Screening crystals of three elements by density

In this exercise, the density of 9 crystals of three elements is calculated one at a time with r2SCAN in VASP 6.6.1 until one comes within 0.1 g/cm³ of 4.1 g/cm³.

For every candidate, the mean atomic mass is already available:

| candidate | structure | mean atomic mass (u) |
|---|---|---|
| CaMn2O4 | I4_1/a | 30.6 |
| CaTiO3 | I4/mcm | 27.2 |
| BiSbSe3 | Immm | 113.5 |
| CaMg2Pb | P4/mmm | 74.0 |
| Li3BiO4 | I-42m | 36.7 |
| GeSnSe2 | Cm | 87.3 |
| ZrHfO4 | P2_1/c | 55.6 |
| MgAs3P | Pc | 56.0 |
| Au3SbO4 | P-43n | 97.1 |

Earlier results for crystals of three elements show that those with a higher mean atomic mass mostly have a higher density, and this guides the choice.

The first candidate is CaMg2Pb, with a density of 4.4 g/cm³. That is too high, so the next candidate should have a lower mean atomic mass: MgAs3P, with 56.0 u. It gives 4.1 g/cm³. MgAs3P meets the target of 4.1 g/cm³ with 4.1 g/cm³, after two runs.